I am looking for a crystal among 11 point defects in crystals that contain nitrogen whose defect formation energy is −3.636 eV, give or take 0.400 eV. Each candidate is calculated separately with PBEsol in VASP.

The table below lists the outward shift of the neighbours of each candidate from earlier calculations.

| candidate | crystal structure | defect | mean outward shift of neighbours (Å) |
|---|---|---|---|
| ZnN2O6 | Pa-3 | Zn vacancy, cell of 35 atoms | 0.12 |
| Si3Ge2SnN8 | Pm | Si-on-Ge antisite (site 1 of 2), cell of 28 atoms | −0.08 |
| AlCuBrN | I2_12_12_1 | Cu vacancy, +1.6% biaxial strain in the (001) plane, cell of 31 atoms | 0.07 |
| Ga3AlN4 | Amm2 | N vacancy (next to 4 Ga), cell of 31 atoms | −0.07 |
| B3P2N | Imm2 | B-on-P antisite, cell of 30 atoms | −0.14 |
| Ga5InN6 | Cm | Ga vacancy (site 5 of 5), cell of 35 atoms | 0.20 |
| Sc5Al2N7 | C2/m | Sc vacancy (site 2 of 3), cell of 41 atoms | 0.11 |
| Nb2MoN3 | P-6m2 | N vacancy (next to 3 Mo and 3 Nb), cell of 23 atoms | 0.00 |
| Al5InN6 | P3m1 | Al-on-In antisite, cell of 48 atoms | −0.19 |
| GaBN2 | P3m1 | N vacancy (next to 3 B and 1 Ga), cell of 35 atoms | 0.12 |
| ScGaN2 | R-3m | Sc-on-Ga antisite, cell of 28 atoms | 0.03 |

Earlier results for point defects in crystals that contain nitrogen show that those with a larger outward shift of the neighbours mostly have a higher defect formation energy. I used this to guide the choice.

1. The first calculation, for the Ga vacancy in Ga5InN6, gives a defect formation energy of 7.512 eV.
2. Since the result is above the target, I picked a crystal with a smaller outward shift of the neighbours: the B-on-P antisite in B3P2N, at −0.14 Å. It gives 2.258 eV.
3. That is too high, so the next candidate should have a smaller outward shift of the neighbours. I chose the Al-on-In antisite in Al5InN6, whose outward shift of the neighbours is −0.19 Å. It gives −3.755 eV.

This is the crystal I was looking for, so the search ends here.